Among 8 crystals of space group Cm that contain oxygen, one with an effective hole mass of 0.391 mₑ is sought. The tolerance is 0.050 mₑ. Candidates are calculated one after the other with LDA in CP2K.

Each candidate already has a calculated minimum direct gap. The values are as follows.

```
candidate  minimum direct gap (eV)
ZnSnO2                        1.38
Al3GaO6                       3.97
MgSnO2                        2.39
Mg2GeSnO4                     1.77
MgZn2SnO4                     1.65
LaYSc2O6                      3.31
ScAl2InO6                     2.77
AlGa2InO6                     2.28
```

Among crystals of space group Cm that contain oxygen, a larger minimum direct gap mostly goes with a larger effective hole mass. Earlier results show this. The choice of candidate follows from it.

1. A first calculation for Al3GaO6 gives 3.872 mₑ.
2. This lies above the target. The search moves to a smaller minimum direct gap. The candidate is ZnSnO2 (1.38 eV), and it gives 0.362 mₑ.

This is the crystal sought. The search is complete.